Which of 11 crystals of space group P2/m has a band gap of 1.5 eV, within 0.1 eV? To find out, I calculated the band gap with HSE06 in VASP for one candidate after another. The structures used here had already been relaxed with r2SCAN.

Each candidate is listed below with its mean atomic mass, known in advance.

| candidate | mean atomic mass (u) |
|---|---|
| NbMoAs4 | 81.42 |
| TaVO5 | 44.56 |
| ZrHfRu2N4 | 65.99 |
| Sc4S3O3 | 32.40 |
| ScAl2GaN4 | 28.08 |
| HfTiO | 80.79 |
| YSc4InN6 | 38.97 |
| BaTiF6 | 37.40 |
| Y4Sb2AsP | 88.13 |
| ZrHf3Se8 | 104.87 |
| MnGaSe2I | 81.90 |

Among crystals of space group P2/m, the earlier calculations mostly pair a higher mean atomic mass with a smaller band gap. I applied this rule only to crystals of space group P2/m when choosing the next candidate. First I calculated ScAl2GaN4 and got 2.9 eV. The value lies above the target, so I went on to ZrHfRu2N4, whose mean atomic mass is higher (65.99 u). It gave 1.6 eV. This crystal is the one I was looking for, so the search ends here.